The in-plane stress of ZrTiN2 (P-6m2) should come to 8.7 GPa (tolerance 1.0 GPa). The biaxial strain in the (0001) plane is varied, and each setting is calculated with LDA in GPAW. The available settings are -1.5, -0.75, +0.75 and +1.5 %, and no others can be run.

Run 1, at -0.75 %, yields -4.9 GPa. Current value too low. As more stretching needs more tensile stress, +1.5 % is the setting to try now. It gives 9.3 GPa. Close enough to 8.7 GPa. Stopped after two runs. By interpolation, the 8.7 GPa mark falls near +1.405 %.